The goal is the biaxial strain in the (100) plane that brings the volume per atom of HfTiC2 (C2/m) to 11.995 Å³, within 0.030 Å³. We calculate with r2SCAN in VASP 6.6.1. The data set contains runs at 0, +1.2, +2.4 and +3.6 % only.

The first run, at 0 %, gives 11.371 Å³. So far the result is too low. Because stretching a crystal usually gives it more volume, the next run uses +1.2 % and obtains 11.572 Å³. The last two runs, joined by a straight line, point to about +3.7 %. The closest available setting, +3.6 %, gives 11.976 Å³. This value falls within the tolerance of the target, so the search ends here after three runs.